Task: among 11 crystals that contain scandium, find one with a volume per atom of 11.573 Å³, within 0.800 Å³. Each candidate is calculated in turn with PBE in the unnamed plane-wave code. The candidates and their known mean atomic mass are listed here.

```
candidate     structure  mean atomic mass (u)
Cs2ScRuC6N6       Fm-3m                  35.5
Sc2AlP3           P-4m2                  35.0
ScAs3        Cu3Au type                  67.4
Sc4Nb3C           P-43m                  58.8
Cs3Sc        Cu3Au type                 110.9
ScAuC2N2            P-1                  49.0
Sc3H2              R-3c                  27.4
ScAl2N3            R-3m                  23.5
Ca3ScN2             R32                  32.2
ScAl2N3            Cmmm                  23.5
ScC3           P6_3/mmc                  20.2
```

For crystals that contain scandium, those with a higher mean atomic mass mostly have a larger volume per atom. This guides the choice. Start with ScAl2N3 (Cmmm). The result is 13.511 Å³. The result is above the target. We pick a crystal with a lower mean atomic mass. This is ScC3, at 20.2 u. It gives 11.779 Å³. The result meets 11.573 Å³. This is the crystal we sought, found after two runs.